At which biaxial strain in the (0001) plane does Li16Ta2N8O (R-3) have a minimum direct gap of 3.464 eV? Tolerance 0.005 eV. Runs use PBE in Quantum ESPRESSO 7.5. We can compute at -1.5, -0.75, 0, +0.75 and +1.5 % and at no other settings.

Initial setting -0.75 %. Got 3.542 eV. Value too high so far. Direction unknown, so tried +0.75 %. Got 3.493 eV. From a straight line through the last two results: about +1.64 %. Nearest setting, +1.5 %, gives 3.467 eV. This is within the tolerance of the target. The search ends.